My aim was to find a crystal among 11 crystals of space group P3m1 with a shear modulus of 16.80 GPa, allowing a deviation of 0.40 GPa. Each candidate was calculated separately with PBE+D3(BJ) in VASP. The following table shows the volume per atom of the candidates, as known from earlier calculations.

| candidate | volume per atom (Å³) |
|---|---|
| GeSnSe2S2 | 22.376 |
| NbWTeSe3 | 21.573 |
| Bi2Te2ICl | 34.785 |
| Ga3InS4 | 22.606 |
| LaInTe3 | 37.054 |
| Mg4I7Br | 32.722 |
| GaInS2 | 23.691 |
| PtPBr | 21.005 |
| ScInSe3 | 26.212 |
| GaIn3Te4 | 33.978 |
| RhAsI | 21.923 |

Among crystals of space group P3m1, a larger volume per atom mostly goes with a lower shear modulus, according to earlier results. This helped me decide which candidate to try. The first candidate I calculated was Mg4I7Br, and its shear modulus came out as 10.48 GPa. The value was too low. I therefore picked GaInS2, with a smaller volume per atom of 23.691 Å³, and got 19.19 GPa. A linear estimate from the last two results pointed to a volume per atom of about 26.169 Å³. I picked ScInSe3, with 26.212 Å³, as the closest remaining crystal and obtained 16.92 GPa. I took this crystal as the answer, having made three runs.